Which of the 10 crystals that contain scandium has an effective electron mass of 2.2 mₑ, within 0.1 mₑ, is found by calculating candidates in turn with PBE in SIESTA. Before these calculations, the structures were relaxed with PBEsol. For each candidate, the minimum direct gap is already available from previous calculations:

| candidate | structure | minimum direct gap (eV) |
|---|---|---|
| Sc2Al2InN5 | C2/m | 2.0 |
| Y2ScGaN4 | R3m | 1.4 |
| LaMgScO4 | I4mm | 3.0 |
| Sc5Al2N7 | C2/m | 1.3 |
| LuScSi2O7 | C2 | 4.9 |
| ScAl4BN6 | P3m1 | 2.4 |
| Sc4InN5 | R-3m | 1.4 |
| Sc5AlIn2N8 | P2 | 1.3 |
| Sc2AlGaO6 | Cm | 2.9 |
| ScInCd3O6 | R3m | 0.6 |

The choice is guided by earlier results for crystals that contain scandium: in these, a larger minimum direct gap mostly comes with a larger effective electron mass. We start with Sc2Al2InN5. The result is 0.6 mₑ. The value is below the target. The next candidate, LuScSi2O7, has a larger minimum direct gap of 4.9 eV and yields 2.1 mₑ. With 2.1 mₑ, LuScSi2O7 fulfils the condition after two runs.